Tuning the minimum direct gap of NaNO3 (R-3c) by biaxial strain in the (0001) plane

The biaxial strain in the (0001) plane that brings the minimum direct gap of NaNO3 (R-3c) to 5.452 eV ± 0.005 eV is sought, using HSE06@PBE in GPAW. Geometries come from an earlier relaxation with PBEsol. Only the following settings are available for runs: -2.4, -1.2, 0, +1.2 and +2.4 %.

The search begins at 0 %, with a result of 5.479 eV.

Above target, direction unknown. Next run at +1.2 %: 5.451 eV. The target is met within the tolerance, which ends the search.